For GeO2 (P4_2/mnm), the task is to find the thickness of a film with (100) faces at which the minimum direct gap equals 2.310 eV to within 0.040 eV. The runs below are PBE calculations done in CP2K 2026.2. Note the two steps: the structures were relaxed with PBEsol, and the properties were calculated afterwards with a different method. Calculations are available at 4.4, 6.6, 8.8 and 11.1 Å and at no other settings.

The search begins with a run at 8.8 Å, which gives 2.053 eV. The value is below the target. With only one run, the direction is not yet known, so we try 6.6 Å next, which gives 2.286 eV. That is close enough to 2.310 eV, and no further runs are needed.